The question is which of 9 films with (11-20) faces that contain selenium has an ionisation energy of 5.6 eV, within 0.1 eV. The ionisation energy is calculated with PBEsol in the unnamed plane-wave code, one candidate at a time. For each candidate the mean nearest-neighbour distance is already known from earlier calculations, and these values are collected in the following table.

| candidate | crystal structure | film | mean nearest-neighbour distance (Å) |
|---|---|---|---|
| Zn5Se2S3(11-20) | R3m | 7.7 Å | 2.293 |
| Zn4HgTe2Se3(11-20) | R3m | 8.3 Å | 2.478 |
| Zn2BeTeSe2(11-20) | P3m1 | 8.0 Å | 2.319 |
| Pb5Te3Se2(11-20) | R-3m | 8.9 Å | 2.947 |
| CdHgTeSe(11-20) | R3m | 8.9 Å | 2.639 |
| MgZn4SeS4(11-20) | R3m | 3.9 Å | 2.260 |
| Ge3TeSeS(11-20) | P3m1 | 7.9 Å | 2.538 |
| Cd3SeS2(11-20) | P-3m1 | 3.9 Å | 2.495 |
| Mg2Zn2SeS3(11-20) | P3m1 | 3.9 Å | 2.303 |

Earlier results for films with (11-20) faces that contain selenium show that those with a larger mean nearest-neighbour distance mostly have a lower ionisation energy, and this guides the choice of candidates.

The first candidate is CdHgTeSe(11-20), with a calculated ionisation energy of 5.3 eV.

The value is too low, which points to a smaller mean nearest-neighbour distance. The next choice, Cd3SeS2(11-20) at 2.495 Å, yields 5.3 eV.

As the result is too low, the search moves to a smaller mean nearest-neighbour distance and takes Zn2BeTeSe2(11-20) (2.319 Å), which comes out at 5.6 eV.

This result lies within the tolerance, and the crystal is the one sought.